Selecting one of the crystals that contain tin by its band gap

The target is a band gap of 0.977 eV with a tolerance of 0.100 eV, among 13 crystals that contain tin. Calculations use B3LYP in PySCF, one candidate at a time. The calculations start from structures that had already been relaxed with PBEsol.

The table lists the known mean atomic mass of every candidate.

```json
[
  {"candidate": "SiSn", "structure": "wurtzite", "mean atomic mass (u)": 73},
  {"candidate": "SiSn", "structure": "P3m1", "mean atomic mass (u)": 73},
  {"candidate": "SnPbO3", "structure": "P4mm", "mean atomic mass (u)": 75},
  {"candidate": "GeSn2Te3", "structure": "P-3m1", "mean atomic mass (u)": 115},
  {"candidate": "Ba3SnS4", "structure": "Pm-3m", "mean atomic mass (u)": 82},
  {"candidate": "SnO2", "structure": "rutile", "mean atomic mass (u)": 50},
  {"candidate": "SnO2", "structure": "P4_2/mnm", "mean atomic mass (u)": 50},
  {"candidate": "GeSnTeS", "structure": "R3m", "mean atomic mass (u)": 88},
  {"candidate": "Si5Sn3", "structure": "P-43m", "mean atomic mass (u)": 62},
  {"candidate": "SnPbO3", "structure": "Amm2", "mean atomic mass (u)": 75},
  {"candidate": "Si5Sn3", "structure": "Pmm2", "mean atomic mass (u)": 62},
  {"candidate": "SnSb2Te4", "structure": "I-4m2", "mean atomic mass (u)": 125},
  {"candidate": "SnPb3Se4", "structure": "Pm-3m", "mean atomic mass (u)": 132}
]
```

Among crystals that contain tin, a higher mean atomic mass has mostly gone with a smaller band gap in earlier results, and the search uses this. The first calculation, for Ba3SnS4, gives a band gap of 2.091 eV. Since the value exceeds the target, we pick SnSb2Te4, with a higher mean atomic mass of 125 u. Its result is 0.000 eV. The last result is below the target, so GeSnTeS follows, whose mean atomic mass of 88 u is lower. It yields 0.925 eV. With this result, the crystal fits the target of 0.977 eV, and no further candidates are needed. The search took three runs.